### Selection of crystals with the zinc-blende structure by minimum direct gap

For 8 crystals with the zinc-blende structure, the minimum direct gap is calculated successively with LDA (VWN) in FLEUR until one is found with a value of 1.8 eV, within 0.1 eV. The crystal structures used in these calculations had previously been relaxed with r2SCAN. Each candidate's mean atomic mass has been determined previously and is shown below.

```
candidate  mean atomic mass (u)
ZnSe                      72.18
SiSn                      73.40
AlAs                      50.95
GeC                       42.32
InP                       72.90
SiGe                      50.36
ZnS                       48.72
ZnTe                      96.49
```

For crystals with the zinc-blende structure, the minimum direct gap has been found in most cases to decrease as the mean atomic mass increases, which informs the selection of the next candidate.

1. For SiSn, the first candidate, the minimum direct gap is found to be 0.4 eV.
2. This result is too low, so a crystal with a lower mean atomic mass is taken next: ZnS, whose mean atomic mass is 48.72 u. It gives 1.9 eV.

This crystal is therefore the one sought, and the search concludes.